For GaSe (P6_3/mmc), we search for the strain along [1-100] under uniaxial stress that gives a minimum direct gap of 0.649 eV within 0.010 eV, calculating each setting with LDA in CP2K. Keep in mind that calculations are available only at -1.5, -0.75, 0, +0.75 and +1.5 %, so the answer has to be one of these settings.

Starting at 0 %, we find 0.796 eV.

Too high. To learn which direction helps, we make a second run at +1.5 % and obtain 0.649 eV. This meets the target of 0.649 eV within the tolerance, so no further runs are needed.